**Setting the lattice parameter a of Ge (diamond) by varying the share of Ge replaced by C**

We search for the share of Ge replaced by C that sets the lattice parameter a of Ge (diamond) to 5.33 Å within 0.20 Å. Each run uses SevenNet-0 in SevenNet 0.13.0. Calculations are available only at 0, 50, 87.5 and 100 %.

The first run, at 87.5 %, gives 3.78 Å.

This value is too low. One run does not show the direction, so we try 0 %. It gives 5.75 Å.

The values at 0 % and 87.5 % lie on either side of the target. A run at 50 % in between yields 4.60 Å.

The closest result, 5.75 Å, comes from 0 %. It still lies outside the tolerance. The target of 5.33 Å lies between the results of the neighbouring settings 0 % and 50 %. A linear interpolation between them gives about 18 %. No setting therefore satisfies the target.

All runs are listed below in the order in which they were made.

```
share replaced (%)  a (Å)
87.5                 3.78
0                    5.75
50                   4.60
```